## Searching crystals that contain iron for a wanted net spin moment per atom

This section looks for a crystal among 15 crystals that contain iron whose net spin moment per atom is 1.56 μB, give or take 0.07 μB. Candidates are calculated one by one with AM05 in Quantum ESPRESSO. All calculations start from structures that had already been relaxed with PBEsol.

The table below summarizes what earlier calculations give for the density of states near the Fermi level of each candidate.

| candidate | structure | DOS within 0.2 eV of the Fermi level (states/eV per atom) |
|---|---|---|
| FeCoB2 | Amm2 | 0.70 |
| YFeO3 | R-3c | 0.65 |
| Fe2Pd | P-6m2 | 1.62 |
| CrFeTe2 | P-3m1 | 0.50 |
| FeRuBi2O6 | R3 | 0.58 |
| FeCo | R-3m | 1.15 |
| AlFe6Ge2 | P-62m | 0.82 |
| FeCo3 | Cu3Au type | 1.29 |
| FePd2Pt | Pmmm | 0.97 |
| FeCo | CsCl type | 0.68 |
| FeNi3 | Cu3Au type | 0.76 |
| Fe2CoNiB4 | Pm | 0.55 |
| FeCo2Pt | Pmmm | 1.08 |
| TaFePb2O6 | P4/mmm | 0.29 |
| Fe3NiB2 | Fmm2 | 0.86 |

For crystals that contain iron, a higher density of states near the Fermi level has mostly gone along with a larger net spin moment per atom in earlier results. That trend guides which candidate to try.

First up is Fe2CoNiB4, which gives 0.14 μB. That is too low, so we turn to a crystal with a higher density of states near the Fermi level: FeCo3, whose density of states near the Fermi level is 1.29 states/eV per atom. It gives 1.73 μB. A linear estimate through the two most recent results gives a density of states near the Fermi level of about 1.21 states/eV per atom. Of the candidates still available, FeCo (R-3m) lies nearest at 1.15 states/eV per atom, and its result is 2.04 μB. Against the rule of thumb, the result for FeCo (R-3m) moved away from the target, so the density of states near the Fermi level is clearly not all that counts. The search continues. With the result above the target, we try Fe3NiB2, whose density of states near the Fermi level of 0.86 states/eV per atom is lower. Its result is 0.91 μB. A straight line through the last two results puts the target at a density of states near the Fermi level of about 1.03 states/eV per atom. Of the remaining candidates, FeCo2Pt (1.08 states/eV per atom) comes closest, and it gives 1.53 μB. It therefore matches the target of 1.56 μB, and the search is complete.